Using FLEUR with PBE, we search for the biaxial strain in the (100) plane that gives SnO2 (I4_1/amd) a band gap of 1.94 eV, accepting any result within 0.03 eV of this value. The geometries entering the calculations had been obtained earlier by relaxation with PBEsol. Runs are available at -4.5, -3, -1.5 and 0 % and at no other setting.

Starting at 0 %, we obtain 1.59 eV. The extreme setting used in the first run produced a value that was too low, which leaves only one side of the range open. The run with -3 % follows and gives 1.95 eV.

The result therefore agrees with the target of 1.94 eV within the tolerance, and no further runs are needed. From interpolation between the runs, a value of exactly 1.94 eV corresponds to a setting of about -2.92 %.